At which isotropic strain does the shortest interatomic distance of BaZrO3 (cubic perovskite) come to 2.027 Å, within 0.003 Å? We answer this with calculations using PBEsol in the unnamed plane-wave code. Runs are possible only at -3, -2.4, -1.8, -1.2, -0.6 and 0 %, and the search therefore stays within this set.

At −2.4 %, the first calculation yields 2.040 Å. So far the value is too high. We know that stretching the lattice lengthens the bonds. The next run therefore uses −3 % and returns 2.028 Å. With 2.028 Å at −3 %, we reach the target of 2.027 Å. We stop after two runs.